The task is to find a crystal with a band gap of 0.8 eV, within 0.1 eV, among 10 crystals of three elements. The band gap of each candidate is computed separately with PBEsol in ABINIT. From earlier calculations, the candidates have the following formation energy:

```
candidate  structure  formation energy (eV/atom)
SiGeO4        P2_1/c                     −2.2542
ScAlP2          P3m1                     −0.6908
LaAgPb2       P4/nmm                     −0.3900
InBN2            R3m                      0.0337
ScInN2          P2/m                     −0.9389
Zn2TeSe       Pmn2_1                     −0.5041
LiNbO3           R3c                     −2.6365
LiNbO3          C2/m                     −2.5877
AlBiO3           R3c                     −2.1642
TiWTe8          P422                     −0.2019
```

Among crystals of three elements, a higher formation energy mostly goes with a smaller band gap, according to earlier results. The search uses this rule.

The first run concerns ScInN2 and gives 1.6 eV.

This result is too high. A crystal with a higher formation energy is tried next. That is LaAgPb2, with a formation energy of −0.3900 eV/atom. It gives 0.0 eV.

Linear estimate from the last two points: a formation energy of about −0.6644 eV/atom. The closest remaining candidate is ScAlP2, at −0.6908 eV/atom, which gives 1.6 eV.

The line through the two most recent results reaches the target near a formation energy of −0.5404 eV/atom. We take Zn2TeSe (−0.5041 eV/atom) and obtain 0.8 eV.

Since this agrees with the target 0.8 eV, the crystal sought has been found.